Picking a crystal by its lattice parameter a among crystals of space group P-43m that contain selenium

We search 8 crystals of space group P-43m that contain selenium for a lattice parameter a of 5.970 Å, within 0.020 Å, calculating one candidate after another with AM05 in SIESTA.

Listed below is the known mean atomic mass for each of the candidates.

```
candidate,mean atomic mass (u)
ZnCd3Se4,90
Zn4Se3O,64
NbCu3Se4,75
Zn4SeS3,55
Mg3ZnSe4,57
Zn4Se3S,66
Hg4SeS3,122
Zn4SeO3,49
```

In earlier results for crystals of space group P-43m that contain selenium, the lattice parameter a was mostly larger where the mean atomic mass was higher. This tells us which candidate to try next.

Starting with Zn4Se3O, we get 5.366 Å. Too low. We move to a higher mean atomic mass and take ZnCd3Se4, with 90 u, which gives 5.975 Å. This is the crystal we were after, found after two runs.